We are looking for a crystal among 10 crystals that contain germanium whose maximum zone-centre phonon frequency without LO shift is 320 cm⁻¹, to within 20 cm⁻¹. Each candidate is calculated with PBEsol in VASP, one after the other. The table below lists the volume per atom of each candidate, taken from earlier calculations.

```
candidate          volume per atom (Å³)
CdGeO3 (R-3)                      11.41
Mg4SiGeO8 (P3m1)                  10.73
Ta2SiGe (Pmm2)                    16.08
WMoSiGe (P3m1)                    15.09
ZrSiGe2O8 (Cmmm)                   9.84
CuGeAsTe (R3m)                    24.24
Zr2SiGeS2 (P-4m2)                 16.91
Na2MgGeO4 (Pmm2)                  10.41
Zn4GeBr4 (P-43m)                  26.41
Pd6SiGe2 (P-6)                    14.51
```

We let earlier results guide the search. For crystals that contain germanium, those with a larger volume per atom have mostly shown a lower maximum zone-centre phonon frequency without LO shift.

A first run for CdGeO3 yields 671 cm⁻¹.

That is too high, so the next candidate should have a larger volume per atom. We chose Zr2SiGeS2, whose volume per atom is 16.91 Å³, and it gives 325 cm⁻¹.

The result lies close enough to 320 cm⁻¹, which makes this crystal the one we wanted. The search ended after two runs.